We vary the pressure for H2C6S2I2O (P-1). The goal is a volume per atom of 16.22 Å³, within 0.30 Å³. The calculations use r2SCAN+D4 in the unnamed code. Settings in between cannot be run. The allowed settings are 0, 1.5, 3 and 4.5 GPa.

A first run at 0 GPa gives 17.01 Å³. So far the result is too high. Since pressure lowers the volume per atom, we move to 1.5 GPa. The result is 15.54 Å³. Here the target of 16.22 Å³ lies between two neighbouring settings, 0 GPa and 1.5 GPa. Neither of their results is within the tolerance. Of the two, 1.5 GPa comes closest, at 15.54 Å³. Interpolating linearly, the target would be met at about 0.8 GPa.